The question for this part of the work was at what pressure the lattice parameter a of ZrNb5N6 (Cmmm) comes to 4.370 Å, within 0.002 Å. We answered it with r2SCAN calculations in VASP 6.6.1. Only the settings 0, 3, 6, 9 and 12 GPa were available for runs, and no values between them have been computed.

A first run at 0 GPa yielded 4.419 Å.

Since pressure usually shortens the lattice parameters, and the value found so far was too high, the search shifted to 6 GPa, where the result was 4.394 Å.

A straight line through the last two runs reaches the target at about 11.8 GPa. The nearest available setting is 12 GPa, and the run there gave 4.370 Å.

Since this is within the tolerance, the search was complete.

The table below lists all runs described so far, in the order in which they were made.

| pressure (GPa) | a (Å) |
|---|---|
| 0 | 4.419 |
| 6 | 4.394 |
| 12 | 4.370 |